The study searches 14 films that contain cadmium for one with a surface energy of 0.86 J/m², within 0.03 J/m². We compute the surface energy for one candidate after another, using PBE in VASP.

The following table collects the mean nearest-neighbour distance of the candidates, taken from earlier calculations.

```
candidate        crystal structure    film  mean nearest-neighbour distance (Å)
CdF2(111)                 fluorite  12.7 Å                                 2.38
CdSnO3(001)                   Pnma   5.6 Å                                 2.08
Zn4CdSe4S(100)                Imm2   4.1 Å                                 2.38
MgCd2Te3(11-20)               P3m1   4.7 Å                                 2.77
HgCdTe2(11-20)                 R3m   7.1 Å                                 2.82
Mg2CdO3(010)                  Immm   4.5 Å                                 2.17
Mg2CdHgTe4(010)                 Cm   4.7 Å                                 2.76
CdSnSbP(11-20)                 R3m   6.6 Å                                 2.59
Zn2CdO3(010)                  Imm2  20.4 Å                                 2.01
MgZnCdO3(11-20)               P3m1   5.0 Å                                 1.95
Cd2AsBr(11-20)                P3m1   4.5 Å                                 2.60
Zn4CdSe5(100)                I-4m2   8.2 Å                                 2.46
ZnCdHgS3(010)                   Cm   8.1 Å                                 2.38
CdO(110)               zinc blende  10.9 Å                                 2.18
```

Earlier results for films that contain cadmium show that those with a larger mean nearest-neighbour distance mostly have a lower surface energy. This guides the choice of candidates.

ZnCdHgS3(010) comes first and gives 0.27 J/m². The result falls short of the target. We therefore pick Zn2CdO3(010), whose mean nearest-neighbour distance is smaller at 2.01 Å, and obtain 0.81 J/m². From a linear estimate, the target lies at a mean nearest-neighbour distance of about 1.98 Å. Among the candidates left, MgZnCdO3(11-20) is closest with 1.95 Å, giving 0.86 J/m². That matches the target of 0.86 J/m², and the search stops after three runs.